For CuI (zinc blende), we vary the pressure until the volume per atom matches 24.26 Å³ within 0.20 Å³. All runs use PBE in VASP 6.6.1. The available settings are limited to 0, 2, 4 and 8 GPa.

At 0 GPa, the first calculation yields 28.09 Å³. So far the result is too high. From physics, pressure lowers the volume per atom. This points to 4 GPa, and the run gives 25.87 Å³. From a straight line through the two most recent runs, the target lies at roughly 6.9 GPa. At 8 GPa, the closest available setting, we find 24.38 Å³. This lies within the tolerance of the target, and the search ends here.

We summarize all of these runs in the table below, listed in the order in which they ran.

```
pressure (GPa)  volume per atom (Å³)
0                              28.09
4                              25.87
8                              24.38
```